## A target band gap among crystals of space group F-43m

Search among 14 crystals of space group F-43m for one with a band gap of 5.138 eV, with a tolerance of 0.200 eV. The band gap of each candidate is calculated in turn, with mBJ in VASP. No relaxation was part of these runs. The structures had already been relaxed with PBEsol.

Already available for every candidate is the mean atomic mass, listed here.

| candidate | mean atomic mass (u) |
|---|---|
| ZnIn4CdO8 | 54.65 |
| TiNi4SnO8 | 37.81 |
| CsRbPtI6 | 130.54 |
| TiNi4SiO8 | 31.34 |
| Mg4SiSnO8 | 26.57 |
| SnSiO4 | 35.13 |
| HfSiO4 | 45.10 |
| Li2CuSb | 49.80 |
| BaSrZrSnO6 | 53.09 |
| Cr4AlCuSe8 | 66.45 |
| Mg4SiPbO8 | 32.89 |
| Lu4MgHgS8 | 84.38 |
| ZrSiO4 | 30.55 |
| TiNi4GeO8 | 34.52 |

Previous data on crystals of space group F-43m link a higher mean atomic mass to a smaller band gap in most cases, and that steers which candidate comes next. First candidate: ZrSiO4, with a band gap of 6.542 eV. With the value too high, Li2CuSb comes next for its higher mean atomic mass of 49.80 u, and it gives 0.836 eV. A linear estimate from the last two results places the target near a mean atomic mass of 35.29 u. The closest remaining candidate is SnSiO4 (35.13 u), which gives 5.156 eV. Found it. This crystal meets the tolerance after three runs.